**A screen of crystals of space group R3m by density**

Which of 13 crystals of space group R3m reaches a density of 5.202 g/cm³, to within 0.100 g/cm³? Candidates are calculated in turn with LDA in CP2K 2026.2.

Known values of mean atomic mass for the candidates are as follows.

| candidate | mean atomic mass (u) |
|---|---|
| Ge4SnTe4Se | 100 |
| ScSbTe2S | 91 |
| Zn2TeSe | 84 |
| Hg2PBr | 128 |
| Al3Ga2As2P3 | 46 |
| InAs3Se3S3 | 67 |
| Si3GeSn | 55 |
| GaAl3As4 | 56 |
| ScFeSb2O6 | 44 |
| Al2In5As5P2 | 76 |
| GeSnAs2 | 85 |
| AgBiSbI | 141 |
| Ga5AsP3N | 53 |

Earlier results show a trend among crystals of space group R3m: the mean atomic mass and the density mostly rise together, so a higher mean atomic mass points to a higher density. The candidates are chosen accordingly.

Calculation starts with AgBiSbI, whose density comes out at 7.985 g/cm³. The value is too high, which points to a lower mean atomic mass. The next candidate, Al2In5As5P2 at 76 u, gives 4.993 g/cm³. Joining the last two points by a straight line gives about 81 u as the mean atomic mass for the target. Among those left, Zn2TeSe at 84 u is nearest, with a result of 5.702 g/cm³. The results so far, read with the rule that directed the search, narrow the mean atomic mass of the wanted crystal to the range from 76 u to 84 u. No candidate not yet computed falls within it, so the search ends here after three runs. The best approach to the target of 5.202 g/cm³ was 4.993 g/cm³, obtained for Al2In5As5P2.